On the thickness of a film with (111) faces at which SrH2 (fluorite) attains a set minimum direct gap

At which thickness of a film with (111) faces does the minimum direct gap of SrH2 (fluorite) come to 2.57 eV, within 0.03 eV? Calculations with PBEsol, run in VASP 6.6.1, are used to answer this. Prior to these calculations, all structures had been relaxed with PBE. The available settings are limited to 6.8, 10.2, 13.5 and 16.9 Å.

At 10.2 Å, the first result is 2.77 eV.

This lies above the target. For a second point, the run at 13.5 Å gives 2.64 eV.

Not far enough yet. Continuing in the same direction, the run at 16.9 Å gives 2.56 eV.

The target of 2.57 eV is met within the tolerance. The search is complete after three runs.